Our aim was to tune the share of Pt replaced by Pd until the volume per atom of SrPt2 (cubic Laves) came within 0.02 Å³ of 19.99 Å³. All runs were done in VASP with r2SCAN. The runs were limited to 0, 25, 50, 75 and 100 %, so no other settings were available to us.

We started at 75 % and got 20.19 Å³.

This is too high, and one run cannot tell us which way to go, so we tried 25 % next. It gives 20.06 Å³.

The direction was right but the step too short. At 0 %, further along, the result is 19.99 Å³.

That is within the tolerance, so the search stops here.